Search for a given effective hole mass among crystals of two elements

Among 14 crystals of two elements, one with an effective hole mass of 0.35 mₑ, within 0.04 mₑ, was sought. Candidates were calculated one after another with r2SCAN+D3(BJ)-ATM, using the unnamed code.

Values of band gap from earlier calculations were available for all candidates and are given below.

| candidate | structure | band gap (eV) |
|---|---|---|
| SrCl2 | fluorite | 5.99 |
| InSe | P6_3/mmc | 0.88 |
| GaN | wurtzite | 2.39 |
| MgSe | zinc blende | 3.39 |
| Ga4C3 | R-3m | 0.55 |
| CdSe | zinc blende | 1.07 |
| Cu2S | P4_32_12 | 0.93 |
| InS | P6_3mc | 1.26 |
| CaCl2 | R-3m | 5.78 |
| ThO2 | fluorite | 4.92 |
| Ta2S5 | C2/c | 0.58 |
| AlS | P6_3mc | 1.78 |
| MoS2 | P6_3/mmc | 1.06 |
| GaS | P6_3mc | 1.95 |

The search was guided by a trend seen earlier for crystals of two elements: where the band gap was larger, the effective hole mass was mostly larger as well. For the first candidate, AlS, the result was 0.72 mₑ. Since the value exceeded the target, the next candidate was Ga4C3, with a smaller band gap of 0.55 eV. Its result was 0.37 mₑ. As this crystal met the target of 0.35 mₑ, it was taken as the result of the search.